**Exercise: setting the band gap of ZnS (zinc blende) by changing the biaxial strain in the (111) plane**

We want to know at which biaxial strain in the (111) plane the band gap of ZnS (zinc blende) comes to 2.37 eV, allowing 0.01 eV either way. MS-PBEl calculations in VASP will tell us. The settings you can choose from are -0.5, 0, +0.5 and +1 %, and nothing in between can be run.

We start at 0 % and get 2.48 eV. The result is too high, but a single run cannot tell us which way to move. A second run at +0.5 % gives 2.43 eV. The linear estimate from the last two runs is about +1.10 %. Of the available settings, +1 % is nearest. It gives 2.38 eV. That is close enough to the target of 2.37 eV, and we stop after three runs.